This page records a search for the pressure that gives Ba2HfTiO6 (P4mm) a band gap of 2.961 eV, within 0.010 eV. All runs were made with r2SCAN in GPAW. No settings other than 0, 5, 10 and 20 GPa are accessible for the runs.

The first run is made at 0 GPa, and 2.896 eV is obtained. Too low a value was returned by the first run, made at an extreme setting. This left settings on a single side, of which 10 GPa was taken next. It gave 3.011 eV. The last two runs are joined by a straight line, which meets the target at about 5.7 GPa. The nearest setting, 5 GPa, gives 2.957 eV. This result is accepted, as it falls within the tolerance of the target. The search required three runs.